Goal for ZrHfSe2S2 (single layer): find the biaxial strain in its plane that gives an ionisation energy of 5.94 eV, to within 0.02 eV. Runs are done in CP2K at the PBE level. Calculations are limited to -2, -1, 0, +1 and +2 %.

At -2 % the result is 5.84 eV. First run used the outermost setting, and the value was too low. That leaves settings on one side only. Next: 0 %, which gives 6.04 eV. A straight line through the last two runs reaches the target at about -1.0 %. The nearest available setting is -1 %, which gives 5.94 eV. Close enough to 5.94 eV. Stopped after three runs.

Each run from the steps above appears here in sequence.

| strain (%) | ionisation energy (eV) |
|---|---|
| -2 | 5.84 |
| 0 | 6.04 |
| -1 | 5.94 |